The question is at which pressure the lattice parameter b of K2TeOF4 (Cmcm) reaches 11.98 Å, within 0.10 Å. Calculations with r2SCAN in VASP answer it. Calculations are available only at 0, 5, 10 and 20 GPa, so the answer must be chosen from these settings.

The search begins at 20 GPa with a value of 11.32 Å. Because pressure usually shortens the lattice parameters, a value that is too low calls for a move to 5 GPa. That setting gives 12.43 Å. From a linear estimate based on the last two runs, the target should lie near 11.1 GPa. The run at 10 GPa, the nearest available setting, gives 11.93 Å. With this result inside the tolerance, the search stops.